## Finding a crystal with a chosen density of states near the Fermi level among crystals that contain tellurium

Search over 10 crystals that contain tellurium for a density of states near the Fermi level of 0.495 states/eV per atom, within 0.020 states/eV per atom. One LDA calculation per candidate, run in GPAW with local orbitals. Geometry relaxation was done separately, with rev-vdW-DF2. Each candidate's mean atomic mass is known in advance, as follows:

```
candidate   structure  mean atomic mass (u)
NbReTe4          P3m1                131.59
HfMoTe4         P-6m2                130.81
GaInGe2Te5       P3m1                107.53
SnTeS            P3m1                 92.79
PdReTe4         P-3m1                133.84
ReWTe4          P-6m2                146.74
MoSnTe3Se        P3m1                112.74
PtTeS            P3m1                118.25
NbWTeSe3         P3m1                106.88
PtMoTe4          P2/m                133.57
```

In earlier results for crystals that contain tellurium, mean atomic mass and density of states near the Fermi level mostly rise together: a higher mean atomic mass goes with a higher density of states near the Fermi level. The next candidate is chosen on that basis.

First candidate: ReWTe4, density of states near the Fermi level 0.565 states/eV per atom. The result is too high. Moving to a lower mean atomic mass, PdReTe4 at 133.84 u gives 0.884 states/eV per atom. PdReTe4 does not follow the trend in mean atomic mass and moves away from the target. Proceeding with the remaining candidates. To bring the value down, NbWTeSe3 is chosen for its lower mean atomic mass (106.88 u). Result: 0.508 states/eV per atom. That is within the tolerance around the target of 0.495 states/eV per atom, so this crystal is the answer. The search took three runs.